The aim here is to find, among 11 crystals of three elements, one with a maximum zone-centre phonon frequency without LO shift of 425.9 cm⁻¹ to within 20.0 cm⁻¹. Each candidate is calculated in turn using GFN1-xTB in tblite.

From earlier calculations, we have the following values of bulk modulus for the candidates.

```
candidate        bulk modulus (GPa)
Al4GaP5 (R3m)                    69
TaSi4C5 (R3m)                   184
Ti4VC5 (R-3m)                   264
NbSi3C4 (P3m1)                  172
Co3IrSi4 (R3)                   172
Si2GeSn (Pmm2)                   77
Si3SnC4 (P-43m)                 191
Al4GaAs5 (Cm)                    65
Al4GaAs5 (R3m)                   64
Si5Sn2Pb (Cmm2)                  69
ScGa3O6 (R3)                    127
```

Earlier work on crystals of three elements suggests a helpful rule for them: where the bulk modulus is higher, the maximum zone-centre phonon frequency without LO shift is mostly higher as well. This guides the choice.

1. Starting with TaSi4C5, the calculation gives 808.3 cm⁻¹.
2. The last result is too high, which points to a crystal with a lower bulk modulus. For Al4GaAs5 (R3m), with 64 GPa, we get 366.4 cm⁻¹.
3. A linear estimate through the two most recent results gives a bulk modulus of about 80 GPa. Of the candidates still available, Si2GeSn lies nearest at 77 GPa, and its result is 457.6 cm⁻¹.
4. Since the result is above the target, the next candidate should have a lower bulk modulus. We pick Al4GaAs5 (Cm) (65 GPa), which gives 350.4 cm⁻¹.
5. The value falls short, so we move to Al4GaP5, with a higher bulk modulus of 69 GPa, and obtain 414.4 cm⁻¹.

This crystal fits the target of 425.9 cm⁻¹, which ends the search.